The task is to find, among 13 crystals of four elements, one with a minimum direct gap of 1.739 eV ± 0.100 eV. The candidates are calculated one after another with LDA in VASP 6.6.1. All calculations used structures previously relaxed with PBE.

The search is guided by the mean atomic mass, which is known for all candidates:

| candidate | structure | mean atomic mass (u) |
|---|---|---|
| Ta2NbVO10 | Amm2 | 48 |
| ZrTi2Pb3O9 | P4mm | 64 |
| CdBiS2Br | C2/m | 93 |
| Al3GaInAs5 | R3m | 64 |
| Sr2NbAlO6 | P4/mmm | 39 |
| Sc4GeSnTe8 | C222 | 99 |
| BaCaZr2O6 | Amm2 | 46 |
| SrCaSn2O6 | P4/mmm | 46 |
| Na4ZrCO6 | C2 | 24 |
| Sr2TiSnO6 | Pmm2 | 44 |
| ZrHfGe2O8 | P2 | 45 |
| VAlCd4O8 | P2/m | 47 |
| KIn2AgTe4 | I-4 | 111 |

For crystals of four elements, earlier results suggest that a higher mean atomic mass usually comes with a smaller minimum direct gap, so the choice follows that trend.

The calculation for Al3GaInAs5, the first candidate, gives a minimum direct gap of 0.179 eV.

The result is below the target. The next candidate should have a lower mean atomic mass, and Sr2NbAlO6 (mean atomic mass 39 u) gives 1.028 eV.

Since the value falls short of the target, we turn to a crystal with a lower mean atomic mass, Na4ZrCO6 (24 u). Its result is 3.349 eV.

In all, three runs were made, with 1.739 eV as the aim. The results and the guiding rule narrow the mean atomic mass of the wanted crystal to the range from 24 u to 39 u. No candidate still untried lies in this range, so the search closes without a match. The best result was Sr2NbAlO6's, at 1.028 eV.